The task is to tune the pressure for Sr2TaBiO6 (Amm2) until its lattice parameter a is 8.128 Å, give or take 0.002 Å. Each run is a PET-MAD-S 1.6 calculation in UPET 0.3.1. Only 0, 1.5, 3 and 4.5 GPa can be used as settings.

The search begins at 1.5 GPa, where the value is 8.157 Å. The current result is too high. We know that pressure usually shortens the lattice parameters. So we move to 3 GPa. The result there is 8.143 Å. The linear estimate from the last two runs is about 4.6 GPa. We take 4.5 GPa, the closest available setting. The result is 8.128 Å. This meets the target of 8.128 Å. The search took three runs.

The table lists all runs described above, in the order they were made.

| pressure (GPa) | a (Å) |
|---|---|
| 1.5 | 8.157 |
| 3 | 8.143 |
| 4.5 | 8.128 |